This section looks for the biaxial strain in the (100) plane that gives Al7CoCu4Ir4 (Cmm2) a density of 9.88 g/cm³, allowing a tolerance of 0.01 g/cm³. The calculations were carried out with MACE-MPA-0 in MACE. Because the available runs cover just -2.25, -1.5, -0.75 and 0 %, the question can only be answered to the resolution of these settings.

A first run was made at 0 %, and the result is 9.79 g/cm³. It is known that stretching a crystal usually lowers its density. As the result up to this point was too low, this pointed towards -1.5 %, which gave 9.97 g/cm³. The last two runs, joined by a straight line, point to about -0.75 %. At -0.75 %, the closest setting to that, the value is 9.88 g/cm³. The result is within the tolerance of the target, so the search finished after three runs.